Which of 11 crystals that contain germanium has a band gap of 0.89 eV, within 0.20 eV? The band gap was calculated for one candidate at a time with PBEsol+U in VASP 6.6.1. All calculations start from structures relaxed with r2SCAN. The table below lists the mean atomic mass of each candidate, which is already known.

| candidate | structure | mean atomic mass (u) |
|---|---|---|
| Hf2TiGeO8 | P2 | 50.5 |
| TiSi2GeO8 | P3m1 | 25.4 |
| Si2GePbO8 | P3m1 | 38.7 |
| ZnGeO3 | R3c | 37.2 |
| Cu2GeTeS2 | Imm2 | 65.2 |
| Ti2GeSnO8 | P3 | 34.6 |
| BaGe2PbO6 | P4/mmm | 58.6 |
| ZnCu2GeSe4 | Aem2 | 72.6 |
| SiGeO4 | Imm2 | 27.5 |
| ZnAu2GeTe4 | I-4 | 130.3 |
| TiGeO4 | P2_1/c | 30.7 |

In earlier results for crystals that contain germanium, crystals with a higher mean atomic mass have mostly shown a smaller band gap. This observation is used to choose among the candidates.

The value obtained for ZnAu2GeTe4, the starting candidate, is 0.00 eV.

As the result falls short of the target, the search moves to a lower mean atomic mass. The next candidate, ZnCu2GeSe4 (72.6 u), yields 0.22 eV.

The next candidate is BaGe2PbO6, selected for its lower mean atomic mass of 58.6 u, since the previous value was too low. Its result is 0.00 eV.

With BaGe2PbO6, the result departed from the target despite the rule of thumb. Other factors besides the mean atomic mass evidently play a part, and the search goes on. To raise the result, a candidate with a lower mean atomic mass is needed. Si2GePbO8, at 38.7 u, gives 0.90 eV.

The result falls within the tolerance, so this crystal is the one that was looked for, and the search ends after four runs.